Band gap of Al2AsP (R3m) as a function of biaxial strain in the (0001) plane

Calculations with PBE, performed in VASP, are used to determine the biaxial strain in the (0001) plane at which Al2AsP (R3m) attains a band gap of 1.265 eV, within 0.010 eV. Calculations can be carried out only at the following settings: -1.5, -0.75, 0, +0.75 and +1.5 %.

The search begins at 0 %, where the result is 1.410 eV. The value lies above the target. To establish the direction, a second run is made at -0.75 %, with the result 1.344 eV.

A straight line through the last two runs reaches the target at about -1.65 %. The nearest available setting, -1.5 %, gives 1.265 eV. As this is within the tolerance of the target value, no further runs were made. The search required three runs.